**A target transverse speed of sound among crystals that contain zinc**

We look for a crystal among 12 crystals that contain zinc whose transverse speed of sound is 1.223 km/s, to within 0.080 km/s. Each candidate is calculated in turn, using SevenNet-l3i5 in SevenNet.

The mean nearest-neighbour distance of each candidate is known from earlier calculations. The values are listed below.

```
candidate	structure	mean nearest-neighbour distance (Å)
HfZn2SiO6	R3	1.89
Zn4Te3S	Pmm2	2.53
Mg2ZnCd3O6	P2/m	2.12
Zn2AlInO5	P6_3/mmc	1.97
MgZn3Se4	P3m1	2.50
TiZn2GeO6	R3	1.92
MgZn2SeS2	P3m1	2.39
ZnIn2S4	I-4	2.41
Mg2Zn2AgAu	P-6m2	2.74
Zn4TeSe3	P3m1	2.51
Mg4ZnO5	R-3m	2.13
ZnHgO2	P3m1	2.06
```

Earlier results indicate a rule for crystals that contain zinc. Those with a larger mean nearest-neighbour distance mostly show a lower transverse speed of sound. The search relies on this rule.

First, MgZn3Se4 is calculated. The result is 2.001 km/s.

This is too high. A crystal with a larger mean nearest-neighbour distance is next: Zn4Te3S, with 2.53 Å. It gives 1.974 km/s.

The result exceeds the target. So we choose Mg2Zn2AgAu, whose mean nearest-neighbour distance is larger at 2.74 Å. Its result is 1.177 km/s.

This crystal fulfils the target of 1.223 km/s. The search is complete.